### Tuning the Grüneisen parameter of Nb (bcc) by share of Nb replaced by Ta

For Nb (bcc), the question was at which share of Nb replaced by Ta its Grüneisen parameter would equal 1.784, to within 0.001. Runs with PET-OMAD-S in UPET were made to answer it. The calculations were restricted to the settings 0, 25, 50, 75 and 100 %, and no other values were accessible.

The first value obtained, at 25 %, was 1.638. The value was too low. Since one run alone did not show which way to go, a second run followed at 0 %, giving 1.629. That step moved away from the target, and a run on the other side, at 75 %, gave 1.784. Since this fell within the tolerance, the search stopped after three runs.